The search is among 13 crystals of space group Cm that contain carbon. The target is a formation energy of 0.7283 eV/atom, within 0.0400 eV/atom. Calculations are made singly, with PBE in VASP.

For each candidate, volume per atom has already been calculated. The results are given in the table.

| candidate | volume per atom (Å³) |
|---|---|
| Li4GeCS6 | 20.3 |
| Ta2WMo3C6 | 10.8 |
| Hf2Ta3MoC6 | 11.5 |
| Si4SnC5 | 11.5 |
| Ge3Sn8C3 | 24.3 |
| Si5SnC2 | 16.6 |
| WMo6C7 | 10.4 |
| HfTiCN | 11.1 |
| Si5GeSnC3 | 14.6 |
| ZrSi2Ge2C | 18.3 |
| Ta3Si4Ge2C5 | 13.8 |
| Si4Ge4SnC3 | 17.0 |
| Si6Sn5C | 22.3 |

The choice is guided by earlier results for crystals of space group Cm that contain carbon. In these, a larger volume per atom mostly went with a higher formation energy. First, Ta2WMo3C6 is calculated. The result is −0.1304 eV/atom. The value is too low. The next candidate, Si4Ge4SnC3, has a larger volume per atom (17.0 Å³). For it, 0.3917 eV/atom is obtained. A linear estimate points to a volume per atom of about 21.0 Å³. Among the remaining crystals, Li4GeCS6 is closest (20.3 Å³). For it, −0.6598 eV/atom is found. Against the rule of thumb, Li4GeCS6 led away from the target. Clearly, the volume per atom does not decide everything. Further candidates are tried. To bring the value up, we move to Ge3Sn8C3, whose volume per atom of 24.3 Å³ is larger. Its result is 0.7131 eV/atom. With this crystal, the search is complete after four runs.